Problem: for ZrSi2 (Cmcm), which pressure brings the shortest interatomic distance to 2.362 Å within 0.003 Å? Each trial is a PBEsol calculation in the unnamed code. The available settings are limited to -2, -1, 0, 0.9, 2.1, 4.5, 9, 15 and 30 GPa.

At 2.1 GPa, the first run gives 2.407 Å.

Because pressure usually brings the atoms closer together, a result that is too high calls for 15 GPa next. It gives 2.381 Å.

The last two runs, joined by a straight line, meet the target at about 24.43 GPa. At 30 GPa, the nearest setting, the result is 2.361 Å.

This lies within the tolerance, so the search ends after three runs.